Suppose a phonon-limited resistivity at 300 K of 12.1 μΩ cm is required, within 1.0 μΩ cm. Which of 13 crystals of space group P4mm provides it? We calculate candidates one at a time, using the unnamed code with PBEsol. The Drude plasma energy of each candidate is known from earlier calculations and is listed in the table below.

| candidate | Drude plasma energy (eV) |
|---|---|
| Al3NiIrRu | 4.6 |
| CoCu2Mo | 5.0 |
| Al3NiCuIr | 4.5 |
| Nb2W2CN | 5.0 |
| HfTaV2Ge2 | 3.6 |
| TiTaAlRh | 3.6 |
| AlCu2Ag | 8.2 |
| Ti2AlCu | 3.5 |
| TiTaV2Ge2 | 3.7 |
| Ta2Si3Ge | 5.5 |
| ZrTaV2Ge2 | 3.6 |
| Al3NiPtRu | 5.2 |
| Ni2Pt2SiGe | 3.5 |

To guide the choice, we use a trend from earlier results for crystals of space group P4mm: those with a higher Drude plasma energy mostly have a lower phonon-limited resistivity at 300 K. We begin with TiTaAlRh and obtain 41.2 μΩ cm. To bring the result down, the search picks a crystal with a higher Drude plasma energy: Al3NiPtRu (5.2 eV). It gives 11.6 μΩ cm. With this crystal the search ends after two runs.